Our task is to find the strain along [001] under uniaxial stress that brings the uniaxial stress of KSi2BO6 (P2_12_12_1) to -1.812 GPa, within 0.400 GPa. Each trial is a calculation with PBEsol, run in the unnamed code. Runs can only be made at -3, -1.5, +1.5 and +3 %.

We start at +3 %. The result is 4.191 GPa. Here the result is too high. Since more stretching needs more tensile stress, we can tell where to look rather than guess. The next run uses -1.5 %, and it yields -2.024 GPa. This is within the tolerance of the target, so the search ends after two runs.